The density of TaWCN (Cm) as a function of strain along [010] under uniaxial stress: locating the target

We want the strain along [010] under uniaxial stress at which the density of TaWCN (Cm) comes to 15.036 g/cm³, give or take 0.020 g/cm³, and we are finding it with PBEsol in VASP 6.6.1. For now, the set of settings we can run is limited to 0, +1.5, +3 and +4.5 %.

Starting from 0 %, we get 15.412 g/cm³. So far the result is too high. Since stretching a crystal usually lowers its density, we moved to +3 % next, and that gave 15.162 g/cm³. The linear estimate from the two most recent runs is about +4.5 %, so we went to the nearest available setting, +4.5 %. That gives 15.041 g/cm³. This is close enough to the target of 15.036 g/cm³, and we stop after three runs.